Let us find the strain along [010] under uniaxial stress at which LiSiNO (Pca2_1) reaches a mean nearest-neighbour distance of 1.7054 Å, to within 0.0009 Å. We try settings one at a time, calculating each with the unnamed code at the r2SCAN+D3(BJ)-ATM level. The available settings are limited to -3.6, -2.4, -1.2 and 0 %.

At -2.4 %, the first calculation gives 1.6982 Å.

The value so far is too low. Since stretching a crystal usually moves its atoms apart, the next setting should be -1.2 %. It gives 1.7029 Å.

A straight line through the last two runs reaches the target at about -0.6 %. The nearest available setting is 0 %, and it gives 1.7076 Å.

Neither -1.2 % nor 0 % gives a result within the tolerance, although the target of 1.7054 Å lies between them and they are neighbouring settings. The nearer one is 0 %, at 1.7076 Å. If we join the two results with a straight line, the target is reached at about -0.6 %.